## NiPdSiGe (Pmn2_1) and biaxial strain in the (001) plane: a step-by-step search for a wanted density

Suppose we want the density of NiPdSiGe (Pmn2_1) to be 7.84 g/cm³, within 0.01 g/cm³. At which biaxial strain in the (001) plane does this happen? We find out through calculations with PET-OMAD-S, run in UPET. Only 0, +1.5, +3 and +4.5 % are available as settings for the runs, and any answer must be chosen from among them.

We begin with a first run at 0 %, which gives 7.94 g/cm³. With a value that is too high, we can use what physics tells us to pick the next setting. In this case stretching a crystal usually lowers its density, which points toward +1.5 %, and that setting gives 7.84 g/cm³. The result lies within the tolerance, which means the search is finished. Reaching 7.84 g/cm³ took two runs.